## Screening indium vacancies for a wanted defect formation energy

Which of these 13 indium vacancies has a defect formation energy of 2.015 eV, give or take 0.200 eV? We go through them one by one, computing the defect formation energy with PBEsol in VASP.

From earlier calculations we already know the outward shift of the neighbours of each candidate, which is listed here:

```
candidate   crystal structure                                                defect  mean outward shift of neighbours (Å)
InAgSe2                 I-42d                          In vacancy, cell of 31 atoms                                −0.223
In2Bi                P6_3/mmc           In vacancy (11-fold site), cell of 35 atoms                                −0.060
AlInCu2O4               P-3m1                          In vacancy, cell of 31 atoms                                 0.087
Al2InSb3                 Imm2                          In vacancy, cell of 29 atoms                                −0.441
ScNbInC                 P-6m2  In vacancy (next to 6 In and 6 Sc), cell of 31 atoms                                 0.007
Al3In2As5                Imm2                          In vacancy, cell of 29 atoms                                −0.378
GaInCu2O4               P-3m1                          In vacancy, cell of 31 atoms                                 0.121
GaIn7N8                  P3m1            In vacancy (site 5 of 7), cell of 47 atoms                                 0.209
VInC2                     R3m                          In vacancy, cell of 27 atoms                                 0.013
GaIn2SbP2                P3m1   In vacancy (next to 1 P and 3 Sb), cell of 23 atoms                                −0.472
GaIn2SbAs2               P3m1  In vacancy (next to 3 As and 1 Sb), cell of 23 atoms                                −0.405
In7Au4Sb                 Amm2            In vacancy (site 2 of 5), cell of 23 atoms                                −0.055
In3SbAs2                   Cm            In vacancy (site 5 of 6), cell of 23 atoms                                −0.238
```

So, going by earlier results for indium vacancies, a larger outward shift of the neighbours mostly means a higher defect formation energy, and that is how the candidate is chosen.

Beginning with the In vacancy in GaIn7N8, we get a defect formation energy of 6.583 eV. The result is too high, so a crystal with a smaller outward shift of the neighbours comes next: the In vacancy in Al2InSb3, with an outward shift of the neighbours of −0.441 Å. It gives 2.413 eV. Following a straight line through the last two results lands at an outward shift of the neighbours near −0.503 Å. The In vacancy in GaIn2SbP2, at −0.472 Å, is the nearest remaining match, and it gives 1.042 eV. We were aiming for 2.015 eV, and combining everything computed so far with the rule we searched by, the wanted crystal should have an outward shift of the neighbours between −0.472 Å and −0.441 Å. The trouble is that no untried candidate lies in that range. Across three runs, the closest value was 2.413 eV, for the In vacancy in Al2InSb3.